Screening sheets that contain vanadium by work function

We screen 9 sheets that contain vanadium for a work function of 5.4 eV, with a tolerance of 0.1 eV. Each calculation uses PBEsol in Quantum ESPRESSO and treats a single candidate.

Previous calculations provide the mean nearest-neighbour distance for all candidates. The table below collects them.

```
candidate,mean nearest-neighbour distance (Å)
VMoS4,2.3428
VBr3,2.5034
VSeS,2.3755
VSe2,2.4563
V2CO2,1.9572
V3Se4,2.4946
VCrCl6,2.3297
VF3,1.9384
VSnSe4,2.5174
```

Previous results on sheets that contain vanadium indicate that the work function is mostly smaller where the mean nearest-neighbour distance is larger. The search relies on this trend.

V2CO2 is calculated first. The result is 6.6 eV. This exceeds the target. The next candidate has a larger mean nearest-neighbour distance. We choose VBr3, with 2.5034 Å, which yields 5.4 eV. This lies within the tolerance, so this crystal is the one looked for.